Looking among crystals that contain aluminium for one with a given minimum direct gap

Among 16 crystals that contain aluminium, I looked for one with a minimum direct gap of 1.422 eV (within 0.100 eV), calculating the candidates one after another with LDA in CP2K 2026.2.

The table below lists the formation energy for each candidate, taken from earlier calculations.

```
candidate           formation energy (eV/atom)
AlBP2 (Amm2)                            0.1818
AlNO4 (I-4)                            -1.3901
Al4Ga2As4PN (C222)                     -0.5354
AlInBN3 (P3m1)                         -0.6843
YAl2InN4 (P3m1)                        -1.2328
Al3Ga4N7 (R3m)                         -1.2096
AlSb (zinc blende)                     -0.1984
AlP (zinc blende)                      -0.6386
Al4SbAs3 (Cm)                          -0.4025
AlGaIn3As3P2 (Cm)                      -0.2953
Al2BAs2P (I-4m2)                       -0.2289
YAl4N5 (I4/m)                          -1.5417
AlIn2SbP2 (I-4m2)                      -0.2389
Al8Se7S (Pm)                           -0.7470
AlB3P2N2 (P3m1)                        -0.3477
Al2In2SbP3 (Amm2)                      -0.2944
```

For crystals that contain aluminium, earlier results show that the minimum direct gap is mostly smaller where the formation energy is higher, so the search follows that trend. The search begins with AlB3P2N2, for which the minimum direct gap is 1.272 eV. The value falls short, so the next choice is Al4SbAs3, whose formation energy of -0.4025 eV/atom is lower. Its result is 1.198 eV. For Al4SbAs3 the value went the wrong way despite the rule of thumb, which shows that the formation energy alone does not decide the outcome. Even so, the search goes on. Being too low, this calls for a candidate with a formation energy that is lower. Al4Ga2As4PN, at -0.5354 eV/atom, gives 0.389 eV. This is a step away from the target for Al4Ga2As4PN, which the rule of thumb did not predict, so the formation energy is not the whole story. The search continues with the remaining candidates. As the result lies below the target, the search continues with Al8Se7S, where the formation energy is lower at -0.7470 eV/atom, and obtains 1.049 eV. That is too low, so the next candidate should have a formation energy that is lower: YAl2InN4, with -1.2328 eV/atom. It gives 1.440 eV. This is the crystal we were looking for, so the search stops here.